Given 11 crystals of 5 elements, we look for one whose estimated Vickers hardness equals 5.0 GPa within 0.1 GPa, calculating candidates one by one with PBE in VASP. The volume per atom of each candidate is known from earlier calculations and is listed below.

| candidate | volume per atom (Å³) |
|---|---|
| Al2In2SbAs2P (Pm) | 27.07 |
| AlGaIn2AsP3 (Pmm2) | 24.19 |
| Al3Ga3Sb3AsP2 (P31m) | 25.59 |
| AlGa3SbAs2P (Cm) | 24.45 |
| Al2Ga3InP3N3 (P31m) | 16.31 |
| Al3GaSbAs2P (Cm) | 24.41 |
| AlGaInAsP2 (Pmm2) | 23.50 |
| Al2In2SbAsP2 (Pmm2) | 26.34 |
| Al2Ga2SbAs2P (Cm) | 24.47 |
| Al3In3SbAs3P2 (P31m) | 26.35 |
| Al2Ga2Sb2AsP (Pm) | 26.07 |

In earlier results for crystals of 5 elements, crystals with a larger volume per atom mostly have a lower estimated Vickers hardness. This rule, which applies to crystals of 5 elements, directs the search.

The first candidate is Al2Ga3InP3N3. Its estimated Vickers hardness comes out as 8.2 GPa.

The result exceeds the target. We therefore choose Al2Ga2Sb2AsP, whose volume per atom is larger (26.07 Å³), and obtain 5.0 GPa.

This crystal is the one sought, and the search ends.